Here I try to find, out of 9 crystals of space group C2/m that contain oxygen, one whose maximum zone-centre phonon frequency without LO shift is 675.02 cm⁻¹ within 10.00 cm⁻¹. Each candidate is calculated separately with SevenNet-0 in SevenNet.

For each candidate, the bulk modulus is available from earlier calculations:

| candidate | bulk modulus (GPa) |
|---|---|
| LiInO | 52.10 |
| ScInO3 | 133.07 |
| Sr2ZrHfO6 | 156.47 |
| Bi4PBrO4 | 66.66 |
| Li3ZnCo2O6 | 89.71 |
| HfNbIr2O8 | 205.87 |
| SrCa4O5 | 95.94 |
| ZrRuPb2O6 | 161.69 |
| FeNi5O6 | 130.84 |

Among crystals of space group C2/m that contain oxygen, those with a higher bulk modulus have mostly shown a higher maximum zone-centre phonon frequency without LO shift in earlier results. I relied on this when selecting candidates.

SrCa4O5 comes first, and its maximum zone-centre phonon frequency without LO shift is 433.02 cm⁻¹. Since the value is below the target, I choose HfNbIr2O8, whose bulk modulus is higher at 205.87 GPa. Its result is 673.70 cm⁻¹. So this crystal is the one I was looking for, found after two runs.